In this section I try to find which of 12 crystals of space group C2/m has a density of 5.8 g/cm³ to within 0.3 g/cm³, calculating the density of one candidate after another with PBEsol in the unnamed plane-wave code.

The following table gives the mean atomic mass of each candidate, which was known before the search.

```
candidate   mean atomic mass (u)
Sr4SnPbO8                     57
WSiGe                         95
CeYCu2Se4                     84
MgAs2O6                       30
Ba2YTaO6                      64
Nb2Se5                        83
Hf6C5                        103
LaGaO3                        51
InAg3Bi2O6                    79
Bi7Br3                       170
ZnCdHgO3                      71
Ti3CN2                        31
```

The choice of candidates was guided by earlier results for crystals of space group C2/m, which show that those with a higher mean atomic mass mostly have a higher density as well. The first candidate is Hf6C5, whose density comes out as 12.8 g/cm³. The value is above the target, so the search moves to a candidate with a lower mean atomic mass. This is MgAs2O6, whose mean atomic mass is 30 u, and it gives 4.0 g/cm³. The last two results give a straight line that reaches the target at a mean atomic mass of roughly 45 u, and LaGaO3, whose mean atomic mass of 51 u is nearest among those left, gives 5.8 g/cm³. Since this result lies within the tolerance, this crystal is the one being looked for, and the search was complete after three runs.